**VPd3 (I4/mmm): volume per atom controlled by biaxial strain in the (001) plane**

The target is a volume per atom of 14.75 Å³ for VPd3 (I4/mmm), to within 0.03 Å³. The setting varied is biaxial strain in the (001) plane, and each run uses PET-OMat-S in UPET. Calculations are available only at the following settings: -2.4, -1.2, 0, +1.2 and +2.4 %.

The search begins at 0 %, with a result of 14.62 Å³.

At this point the value is too low. From physics, stretching a crystal usually gives it more volume, so +1.2 % comes next, with a result of 14.76 Å³. Here the result is close enough to 14.75 Å³ to fall within the tolerance, which ends the search.